Search among crystals that contain tantalum for a given formation energy

The task is to find which of 15 crystals that contain tantalum has a formation energy of −0.788 eV/atom, within 0.100 eV/atom. Single-candidate runs with PBEsol in Quantum ESPRESSO are used.

Known mean atomic mass of the candidates:

```
candidate           mean atomic mass (u)
NaLiTa2S6 (R32)                     58.4
Ta2Nb2CrN5 (P-6m2)                  67.0
TaN (I4_1md)                        97.5
Ta2CoO6 (C2/m)                      57.4
TaVIn2O8 (Amm2)                     49.1
Ba2TaSnO6 (Fm-3m)                   67.0
TaMo2 (CdI2 type)                  124.3
MgTaZnRe (F-43m)                   114.2
Ta3B4 (Immm)                        83.7
TaNb2P3 (C2)                        76.6
Ti2TaAl5 (Pmm2)                     51.4
TaAlCuAg (F-43m)                    94.8
Sr2HfTaO6 (P4/mmm)                  63.1
Hf3TaC4 (Pm-3m)                     95.6
TaVN (P4/nmm)                       82.0
```

Earlier results for crystals that contain tantalum show that those with a higher mean atomic mass mostly have a higher formation energy. This guides the choice of candidates.

TaVIn2O8 is taken first. Result: −2.177 eV/atom. Below target, so the next choice is TaVN, with a higher mean atomic mass of 82.0 u. It yields −1.011 eV/atom. The straight line through the two latest results reaches the target near a mean atomic mass of 88.3 u. The nearest candidate left is Ta3B4, at 83.7 u, which gives −0.831 eV/atom. This crystal satisfies the tolerance for the target value −0.788 eV/atom, which ends the search after three runs.